For CdTe (P3_121), the strain along [0001] under uniaxial stress was sought at which the minimum direct gap equalled 0.36 eV to within 0.01 eV. The minimum direct gap was calculated with MS0 using VASP. Only the settings -1.5, -1, -0.5 and 0 % were accessible to the calculations.

At 0 %, the initial calculation yielded 0.38 eV. Because the opening run sat at an extreme of the range and its result exceeded the target, the search continued from the one side left open. Setting −0.5 % was tried next and yielded 0.36 eV. The value was within the tolerance, so the search concluded after two runs.